This entry searches 16 crystals that contain platinum for one with a mean nearest-neighbour distance of 2.56 Å, within 0.02 Å. Each candidate is calculated in turn with PBEsol in GPAW. The table below gives the known mean atomic mass for each candidate.

```
candidate,mean atomic mass (u)
FeCoNiPt (Pmmm),92.14
PtRu2 (P-62m),132.41
FeCuPt2 (Pmmm),127.39
La2Al3Ga3Pt4 (P6/mmm),112.35
BaZrPt4 (F-43m),168.15
Li2InPt (F-43m),80.95
CoNiPtRu (Pmmm),103.44
CuPtW2 (Pmm2),156.58
FePt (I4_1/amd),125.46
CoPtSi4 (I4_1/amd),61.06
La2Al3Ga3PdPt3 (P3m1),104.97
SrPt2 (cubic Laves),159.26
PdPt3Si4 (Pm),100.50
Hg3PtTeSe3 (P4/mmm),145.17
FeNiPdPt (P2/m),104.01
PdPt3Si2 (Amm2),124.64
```

Earlier results for crystals that contain platinum show that those with a higher mean atomic mass mostly have a larger mean nearest-neighbour distance, which helps guide the choice.

A first calculation for CoPtSi4 yields a mean nearest-neighbour distance of 2.35 Å.

To bring the value up, a crystal with a higher mean atomic mass is needed. CoNiPtRu, with a mean atomic mass of 103.44 u, gives 2.56 Å.

This is the crystal that was being looked for, so the search ends here.